Search among sheets that contain fluorine for a target ionisation energy

Which of 9 sheets that contain fluorine has an ionisation energy of 5.06 eV, within 0.10 eV? The ionisation energy is calculated with r2SCAN in the unnamed plane-wave code, one candidate at a time.

Values of band gap from prior calculations are available for all candidates:

| candidate | band gap (eV) |
|---|---|
| CaBiS2F | 1.036 |
| SrIF | 5.250 |
| CrOF | 2.054 |
| BaSrI2F2 | 5.042 |
| MnSb2F12 | 2.893 |
| BaBiS2F | 1.266 |
| BaIF | 4.885 |
| AlF3 | 9.790 |
| BaCaBi2S4F2 | 1.153 |

Earlier results for sheets that contain fluorine show that those with a larger band gap mostly have a higher ionisation energy. This guides the choice of candidates. The calculation for BaIF, the first candidate, gives an ionisation energy of 7.16 eV. As the value is above the target, CrOF is tried next, having a smaller band gap (2.054 eV). It yields 6.99 eV. The value lies above the target. The next candidate has a smaller band gap: BaCaBi2S4F2, at 1.153 eV, which gives 5.40 eV. The result exceeds the target, so the search turns to a smaller band gap. With CaBiS2F, whose band gap is 1.036 eV, the value is 5.10 eV. CaBiS2F meets the target with 5.10 eV, after four runs.